Calculations with PBE in Quantum ESPRESSO are used to find at which biaxial strain in the (001) plane the strain normal to the plane of Fe13Co3 (P4/mmm) comes to -2.95 %, within 0.30 %. Runs could be performed at -3, -1.5, +1.5 and +3 % and at no other settings.

At +1.5 %, the first run yields -1.55 %. The value so far was too high. Since a crystal that is stretched in a plane usually gets thinner across it, the next run moved to +3 %, which gave -2.88 %. That result is within the tolerance, and no further runs were needed.